The question is which strain along [001] under uniaxial stress brings the transverse strain of Sr2HfRuO6 (I4/m) to -0.5 %, within 0.1 %. Calculations with MACE-MPA-0 in MACE answer it. The set of possible settings is limited to -1.5, -0.75, +0.75 and +1.5 %.

First setting: -0.75 %. Result: 0.2 %.

The value so far is too high. It is known that a crystal that is stretched in one direction usually shrinks across it. This points to +0.75 %. The run there gave -0.2 %.

Fitting a straight line to the last two points puts the target at about +1.87 %. The run at +1.5 %, the nearest option, gives -0.5 %.

This is close enough to -0.5 %. The search is complete.